For Cd4SiSnO8 (P2/m), the aim is to find the pressure at which the change in volume per atom comes to −1.89 %, within 0.10 %, using optB88-vdW calculations in SIESTA. Within this work, runs are possible at 1.5, 3, 4.5 and 6 GPa and at no other settings.

The first run, at 1.5 GPa, gives −1.00 %.

A value that is too high at an end of the range leaves just one direction to go. So the search moves to 4.5 GPa. This run gives −2.84 %.

Drawing a straight line through the last two results puts the target at about 3.0 GPa, so the next run is at 3 GPa, the nearest setting available. It gives −1.95 %.

The tolerance is satisfied at this point, which concludes the search.